Matching a target minimum direct gap within crystals of space group R-3m

This brief looks among 9 crystals of space group R-3m for one with a minimum direct gap of 1.250 eV, with a tolerance of 0.090 eV. Runs use LDA in GPAW, one candidate at a time. Structures had been relaxed with r2SCAN+D3(BJ) prior to these runs. The mean atomic mass is already known for each candidate, as listed below.

```
candidate  mean atomic mass (u)
BeTe                         68
BSe                          45
HfSe2                       112
ZnTe                         96
MgTe                         76
AlTe                         77
CdCl2                        61
BS                           21
Bi2S3                       103
```

Guide for the choice: in earlier results for crystals of space group R-3m, crystals with a higher mean atomic mass have mostly had a smaller minimum direct gap.

The first candidate is MgTe, and its minimum direct gap comes out as 1.880 eV. Too high. I pick ZnTe, with a higher mean atomic mass of 96 u, and get 0.783 eV. From a straight line through the two latest results, the target lies near a mean atomic mass of 87 u. AlTe, with 77 u, is closest and gives 1.293 eV. This crystal meets the target, which ends the search after three runs.